At what biaxial strain in its plane does Sn2SeS3 (single layer) reach a mean nearest-neighbour distance of 2.656 Å, to within 0.002 Å? I run PBE calculations in the unnamed code to answer that. Keep in mind that the setup allows 0, +0.75, +1.5 and +3 % and nothing else.

The first run, at 0 %, gives 2.625 Å. At this point the result is too low, and stretching a crystal usually moves its atoms apart. That points to +0.75 %, and the run there gives 2.633 Å. The linear estimate from the last two runs puts the target at about +2.91 %. At +3 %, the closest setting I can use, the value is 2.657 Å. That is within the tolerance, and the search stops here.

The table below lists all the runs I describe above, in the order I ran them.

\begin{tabular}{lr}
\hline
strain (\%) & mean nearest-neighbour distance (Å) \\
\hline
0 & 2.625 \\
0.75 & 2.633 \\
3 & 2.657 \\
\hline
\end{tabular}